### Tuning the band gap of Cs2SnI4BrCl (I4mm) by biaxial strain in the (001) plane

Target: band gap of Cs2SnI4BrCl (I4mm) equal to 0.314 eV, tolerance 0.020 eV. Variable: biaxial strain in the (001) plane. Method: PBE. Program: Quantum ESPRESSO 7.5. The crystal structures were relaxed beforehand with r2SCAN. Runs are available only at the following settings: -1.5, 0, +1.5 and +3 %.

The initial calculation at 0 % yields 0.436 eV. Result too high. To establish the direction, the next run is at +1.5 %: 0.564 eV. Assuming a linear dependence between the last two runs gives −1.4 %. The closest setting available, −1.5 %, yields 0.307 eV. The search is terminated: the tolerance is satisfied after three runs.

All runs described above are listed below in order of execution.

```
strain (%)  band gap (eV)
0                   0.436
1.5                 0.564
−1.5                0.307
```